Target mean nearest-neighbour distance in crystals that contain selenium

Which of 9 crystals that contain selenium has a mean nearest-neighbour distance within 0.0400 Å of 2.7103 Å? Candidates are calculated one by one with SevenNet-l3i5 in SevenNet 0.13.0.

Known values of mean atomic mass for all candidates are listed here.

```
candidate,structure,mean atomic mass (u)
Cu4SeO,P-43m,58.2
Mg6TeSe2S3,P4/mmm,44.0
Al4TeSeS2,Pm,47.3
SnSe2O6,P2_1/c,41.4
HgCdSe2,P3m1,117.7
Mg4Te3Se,P3m1,69.9
Hg4Te2SeS,P4/mmm,146.1
Cd5HgSe3S3,P3m1,91.3
Ge2SnTeSe2,P-3m1,91.6
```

In earlier results for crystals that contain selenium, the mean atomic mass and the mean nearest-neighbour distance mostly rise together: a higher mean atomic mass comes with a larger mean nearest-neighbour distance. This is used to select candidates. For the first candidate, Cu4SeO, the mean nearest-neighbour distance comes out as 1.9407 Å. The result is too low, so the next candidate has a higher mean atomic mass: HgCdSe2, at 117.7 u. It gives 2.6994 Å. This crystal meets the target, which ends the search.